**Selection of a crystal with a target minimum direct gap from crystals that contain arsenic**

The target is a minimum direct gap of 0.522 eV, within 0.050 eV, among 11 crystals that contain arsenic. The minimum direct gap is obtained for one candidate at a time from r2SCAN+D3(BJ) calculations in GPAW. The calculations were performed on structures relaxed beforehand with LDA. The following table gives the mean atomic mass of every candidate, which is known in advance.

```
candidate  structure  mean atomic mass (u)
Ga3As2P         P3m1                    65
In2AsP         P-4m2                    84
In3As2P         Imm2                    88
Ga3As2P         Imm2                    65
AlGa2As3        P3m1                    65
GaInAsP          R3m                    73
Al3AsP2         Imm2                    36
Ga3AlAs4          Cm                    67
Al4GaAs5        Imm2                    55
Al3As2P         Imm2                    44
In3AsP2         Imm2                    80
```

For crystals that contain arsenic, earlier results indicate that the minimum direct gap is mostly smaller where the mean atomic mass is higher. The choice of the next candidate follows this.

1. The search begins with In2AsP, which gives 0.716 eV.
2. As the value exceeds the target, the next candidate is chosen with a higher mean atomic mass. This is In3As2P (88 u), which yields 0.557 eV.

Having reached the target after two runs, the search ends with this crystal.